# Search for the strain along [100] under uniaxial stress that gives Al5InSb6 (C222) a target band gap

At which strain along [100] under uniaxial stress does the band gap of Al5InSb6 (C222) come to 1.09 eV, within 0.01 eV? Calculations with PBE, run in CP2K 2026.2, are used to answer this. The crystal structures had been relaxed with a different method, PBEsol, before these calculations. The available settings are limited to 0, +1.2, +2.4 and +3.6 %.

A first run at +2.4 % gives 1.04 eV. This lies below the target. For a second point, the run at 0 % gives 1.11 eV. The last two runs, joined by a straight line, point to about +0.7 %. At +1.2 %, the nearest available, 1.09 eV is obtained. This is within the tolerance of the target, and the search ends.